Target: a mean nearest-neighbour distance of 2.81 Å, within 0.04 Å, among 13 crystals of space group C2/m. Calculations run one candidate at a time, with vdW-DF-cx in SIESTA.

Each candidate is listed with its mean atomic mass, which is already known.

| candidate | mean atomic mass (u) |
|---|---|
| ZrTa2C3 | 82 |
| Zr4CN3 | 52 |
| YCl3 | 49 |
| Li5NbO5 | 19 |
| YAgW2O8 | 58 |
| HfRu3N4 | 67 |
| Al3Cu3Ag2 | 61 |
| Ba3CdFe2O6 | 61 |
| GeSiC2 | 31 |
| Ge6Te3Se2S | 84 |
| Ge2OF2 | 40 |
| Y2O3 | 45 |
| GaIn2Sb2As | 103 |

For crystals of space group C2/m, earlier calculations found a larger mean nearest-neighbour distance mostly where the mean atomic mass is higher. The next candidate is picked on that basis.

The first candidate is HfRu3N4. Its mean nearest-neighbour distance comes out as 2.11 Å. That is below the target, so the next candidate should have a higher mean atomic mass: GaIn2Sb2As, whose mean atomic mass is 103 u. It gives 2.83 Å. This is the crystal sought, and the search ends.